We search for the pressure that brings the band gap of KYSn2O6 (Amm2) to 1.627 eV. The tolerance is 0.030 eV. All runs use LDA in CP2K 2026.2. We can run at 0, 2.5, 5 and 7.5 GPa. No other settings are possible.

We start at 5 GPa. The result is 1.996 eV.
This is too high. One run does not show which way to go. A second run at 2.5 GPa gives 1.811 eV.
A straight line through the last two runs reaches the target at about 0.0 GPa. The nearest available setting is 0 GPa. It gives 1.616 eV.
This falls within the tolerance of the target value, 1.627 eV. The search ends after three runs.

The table below lists all runs in the order they were made.

\begin{tabular}{lr}
\hline
pressure (GPa) & band gap (eV) \\
\hline
5 & 1.996 \\
2.5 & 1.811 \\
0 & 1.616 \\
\hline
\end{tabular}